**Finding a crystal with a given band gap among films that contain gallium**

Using PBEsol in Quantum ESPRESSO, we look through 10 films that contain gallium one by one for a band gap of 2.201 eV, within 0.090 eV. From previous calculations, the mean nearest-neighbour distance of each candidate is as follows.

```
candidate	crystal structure	film	mean nearest-neighbour distance (Å)
GaN(110)	zinc blende	11.1 Å	1.91
GaRu3(100)	I4/mmm	7.4 Å	2.55
ScGaInN3(001)	–	10 Å, Ga at the surface	2.10
Ga2O3(100)	–	12 Å, Ga at the surface	1.87
GaInSe2(110)	P4/mmm	11.3 Å	2.75
Ga3In2P5(11-20)	R3m	5.9 Å	2.39
NbGaO4(001)	C2/m	12.6 Å	1.88
Sc4GaN5(110)	C2/m	11.9 Å	2.07
AlGa2N3(010)	Imm2	14.2 Å	1.89
Al3Ga2InN6(010)	Cm	9.6 Å	1.88
```

For films that contain gallium, previous results suggest that the band gap is usually smaller when the mean nearest-neighbour distance is larger. This steers the search.

We start with Sc4GaN5(110), which gives 0.701 eV. The value falls short of the target, which points to a smaller mean nearest-neighbour distance. The next candidate is Ga2O3(100), with 1.87 Å, giving 2.222 eV. This is the crystal we were looking for, so the search ends here.